### MgZn (CsCl type): finding the pressure that gives the wanted density

Goal: a density of 4.654 g/cm³ for MgZn (CsCl type), within 0.020 g/cm³, by adjusting the pressure. Calculations: PET-MAD-S 1.6, UPET. I have 0, 2.5, 5 and 7.5 GPa to choose from when setting up runs, and nothing in between.

I began with 0 GPa and got 4.330 g/cm³. The result so far is too low. Since pressure raises the density, I moved to 2.5 GPa, which gives 4.509 g/cm³. The linear estimate from the last two points is about 4.5 GPa. I ran the closest available setting, 5 GPa, and got 4.663 g/cm³. That is close enough to 4.654 g/cm³, so I ended the search here.